The task was to identify which of 14 crystals that contain antimony has an effective electron mass of 0.05 mₑ within 0.01 mₑ. The effective electron mass was computed successively for individual candidates with mBJ in VASP 6.6.1. The crystal structures had previously been relaxed with PBEsol.

As a starting point, the table below lists the band gap of each candidate as obtained in earlier calculations.

```
candidate      structure  band gap (eV)
Al5GaSb3As3           Pm          1.265
Na3Sb           P6_3/mmc          1.658
B3SbAsP             P3m1          0.909
Al3SbAsP            P3m1          1.131
Al5GaSbAs5            Pm          1.508
Al2InSbP2          I-4m2          1.638
Li3Sb           P6_3/mmc          1.042
TaSbO5              P2/m          1.971
In4SbAs2P           Pmm2          0.402
NaSbS2              R-3m          1.652
Li2TaSbO6             R3          4.368
Sb3N5               Cmcm          1.043
Na2LiSb           P6_3mc          1.851
AlGa2InSb2As2         Pm          0.693
```

For crystals that contain antimony, earlier results indicate that the effective electron mass is mostly larger where the band gap is larger. The search made use of this relation. The first candidate, Sb3N5, gives an effective electron mass of 0.13 mₑ. The value lies above the target. The next candidate, AlGa2InSb2As2, has a smaller band gap of 0.693 eV and gives 0.12 mₑ. As the result exceeds the target, we turned to a crystal with a smaller band gap, namely In4SbAs2P (0.402 eV), which yields 0.05 mₑ. The result lies within the tolerance, and this crystal is therefore the one sought.